Which of the crystals of three elements has the wanted maximum zone-centre phonon frequency without LO shift?

This example searches among 10 crystals of three elements. The goal is a maximum zone-centre phonon frequency without LO shift of 353.77 cm⁻¹, within 20.00 cm⁻¹. Each run calculates one candidate with PET-MAD-S 1.6 in UPET. From earlier calculations, each candidate has a known bulk modulus. The table gives them.

| candidate | structure | bulk modulus (GPa) |
|---|---|---|
| Pb5SeS4 | R-3m | 55 |
| Al2CuRh | C2/m | 136 |
| Al4As3P | Cm | 70 |
| Ta2NbC3 | Immm | 244 |
| TaVN2 | P3m1 | 243 |
| B2PN | P3m1 | 225 |
| Sc2SnSe4 | I-4m2 | 57 |
| In3AsP2 | Imm2 | 62 |
| ZrTiSi2 | Pmn2_1 | 132 |
| RbSnAs | P6_3mc | 26 |

Among crystals of three elements, a higher bulk modulus mostly goes with a higher maximum zone-centre phonon frequency without LO shift. This is known from earlier results, and it guides our choice.

The first candidate is Pb5SeS4. Its maximum zone-centre phonon frequency without LO shift comes out as 250.13 cm⁻¹. We are too low. A crystal with a higher bulk modulus should help. Al4As3P has 70 GPa and gives 407.32 cm⁻¹. Draw a straight line through the last two points. It meets the target near a bulk modulus of 65 GPa. The closest remaining candidate is In3AsP2 (62 GPa). The result is 319.32 cm⁻¹. Summary of the search. Lower bound on the bulk modulus: 62 GPa. Upper bound: 70 GPa. Both bounds follow from the results so far and the search rule. Untried candidates in this range: none. Closest result: In3AsP2, with 319.32 cm⁻¹.